Which of the 8 crystals of space group Pmmm has a band gap of 0.4 eV, to within 0.1 eV? The band gap is calculated for one candidate at a time with PBE+D3 in CP2K.

The formation energy of each candidate is known from earlier calculations and is listed below.

| candidate | formation energy (eV/atom) |
|---|---|
| Si2GeSnO8 | −1.99 |
| Si2GeSnS8 | −0.24 |
| Cs2GeSnBr4Cl2 | −1.47 |
| Cs2GeSnBrCl5 | −1.55 |
| SiGeO4 | −2.07 |
| Cs2GeSnBr3Cl3 | −1.51 |
| Si2GeSnSe8 | −0.01 |
| SiGe2SnO8 | −1.73 |

The search draws on a trend seen in earlier results for crystals of space group Pmmm, where a higher formation energy mostly comes with a smaller band gap.

We begin with Si2GeSnO8, which gives 1.9 eV. As the value exceeds the target, a crystal with a higher formation energy is chosen next. This is Si2GeSnS8, at −0.24 eV/atom, and the result is 0.0 eV. Since the value is too low, Cs2GeSnBr4Cl2 is tried next because of its lower formation energy of −1.47 eV/atom. Its result is 0.4 eV. The value is close enough to 0.4 eV, so this is the crystal required.